# Which of the films with (110) faces has the wanted ionisation energy

This search goes through 10 films with (110) faces to find an ionisation energy of 5.05 eV, within 0.20 eV. We calculate the ionisation energy with SCAN in VASP for one crystal at a time. We use crystal structures that r2SCAN relaxed beforehand. The table below lists the band gap of every candidate, taken from earlier calculations.

```
candidate      crystal structure             film  band gap (eV)
AgGaS2(110)                I-42d            4.1 Å            2.9
Si3Ge(110)                  Pmma  6.9 Å, H-capped            2.1
ScInN2(110)               P4/mmm            9.1 Å            0.2
SiC(110)             zinc blende  6.2 Å, H-capped            2.9
SrCaOsH6(110)              F-43m           10.4 Å            2.3
GeO2(110)                  I-42d            7.2 Å            2.8
SiO2(110)                 C222_1           13.2 Å            2.3
YN(110)                rock salt            6.9 Å            1.2
GaAs(110)            zinc blende           16.0 Å            1.1
SiGeO4(110)               C222_1           15.0 Å            4.9
```

Earlier results for films with (110) faces guide the search. In these crystals, the ionisation energy is mostly higher when the band gap is larger.

For SiC(110), the first candidate, the calculated ionisation energy is 5.35 eV.

Too high, so we pick a crystal with a smaller band gap, namely GeO2(110) at 2.8 eV. It yields 8.44 eV.

GeO2(110) does not follow the rule of thumb: its result lies further from the target, so more than the band gap matters. Since the value is too high, we choose ScInN2(110), with a smaller band gap of 0.2 eV. The calculation gives 3.92 eV.

From a straight line through the last two results, the target corresponds to a band gap of about 0.8 eV. Of the crystals left, GaAs(110) (1.1 eV) fits best and returns 5.07 eV.

This value meets the target of 5.05 eV, so the search has found its crystal.